# Searching aluminium vacancies for a target defect formation energy

Using PBEsol in the unnamed plane-wave code, we calculate the defect formation energy of 10 aluminium vacancies one after the other until one of them comes within 0.300 eV of 1.305 eV.

The candidates and their outward shift of the neighbours, as known from earlier calculations, are these:

| candidate | crystal structure | defect | mean outward shift of neighbours (Å) |
|---|---|---|---|
| Al3GaSbN3 | – | Al vacancy (site 3 of 3), sheet, cell of 31 atoms | 0.19 |
| Al6CoRh2Ru3 | Cmmm | Al vacancy (14-fold site), cell of 35 atoms | -0.03 |
| Al10Co3PtRh | Pm | Al vacancy (site 6 of 10), cell of 29 atoms | -0.07 |
| Hf6Al2CN | C2/m | Al vacancy, cell of 29 atoms | -0.03 |
| Al3Ni | Cmmm | Al vacancy (next to 8 Al and 4 Ni), cell of 47 atoms | -0.15 |
| Al | fcc | Al vacancy, cell of 35 atoms | -0.06 |
| Al3GaAs3P | Pm | Al vacancy (next to 4 As), cell of 31 atoms | -0.29 |
| Sc3AlN4 | R-3m | Al vacancy, cell of 31 atoms | 0.12 |
| AlBSbAs | P1 | Al vacancy (site 3 of 4), cell of 47 atoms | -0.33 |
| Ti5AlSb2 | I4/mcm | Al vacancy, cell of 31 atoms | -0.03 |

Earlier results suggest a useful rule for aluminium vacancies: those with a larger outward shift of the neighbours mostly have a higher defect formation energy. The search followed this rule.

We start with the Al vacancy in Al10Co3PtRh, which gives 1.982 eV.

Since the value is too high, the next choice is the Al vacancy in Al3GaAs3P, with a smaller outward shift of the neighbours of -0.29 Å. Its result is 3.851 eV.

With the Al vacancy in Al3GaAs3P the value went the wrong way, contrary to the rule of thumb. This shows that the outward shift of the neighbours alone does not decide the result, and the search goes on. To bring the value down, we take the Al vacancy in AlBSbAs, which has a smaller outward shift of the neighbours (-0.33 Å). This gives 1.478 eV.

This crystal is the one the search was after. Finding it took three runs in total.